# Crystals that contain antimony screened for a target minimum direct gap

The aim is to identify, among 13 crystals that contain antimony, one with a minimum direct gap of 1.474 eV (within 0.060 eV), calculating candidates one after another with PBE in CP2K.

From earlier calculations, the formation energy is already known for every candidate. These values are collected below.

\begin{tabular}{lrr}
\hline
candidate & structure & formation energy (eV/atom) \\
\hline
LiZr2SbO6 & P4/mmm & -2.319 \\
Sr2SbCl & P3m1 & -1.541 \\
Hg3WPb3Sb2O14 & P321 & -0.962 \\
Al2SbP & P3m1 & -0.330 \\
Al3SbAs2 & Imm2 & -0.383 \\
K6NbSbSe8 & R3 & -0.996 \\
Al4SbAsP2 & R3m & -0.445 \\
Tl6SbPO6 & Cm & -0.905 \\
GaAlSb2 & R3m & -0.188 \\
BaSrMg4Sb4 & P-3m1 & -0.743 \\
YGeSbS4 & I-4m2 & -0.803 \\
Cs5AuSb2 & R-3m & -0.428 \\
Al4BiSbP2 & Pmm2 & -0.274 \\
\hline
\end{tabular}

Since, for crystals that contain antimony, a higher formation energy has mostly been found together with a smaller minimum direct gap, this trend served as a guide for the choice.

The search opens with GaAlSb2, whose minimum direct gap comes out at 0.159 eV.

Since the value falls short, a candidate with a lower formation energy comes next. That is Sr2SbCl (-1.541 eV/atom), which gives 1.316 eV.

Since the value is below the target, the next choice is LiZr2SbO6, whose formation energy is lower at -2.319 eV/atom. The result is 1.997 eV.

At the end of the search, no candidate matched. The results so far, combined with the rule that guided the selection, narrow the expected formation energy to values between -2.319 eV/atom and -1.541 eV/atom. No candidate left untried falls within these bounds. The closest result, 1.316 eV, was obtained for Sr2SbCl over three runs in total.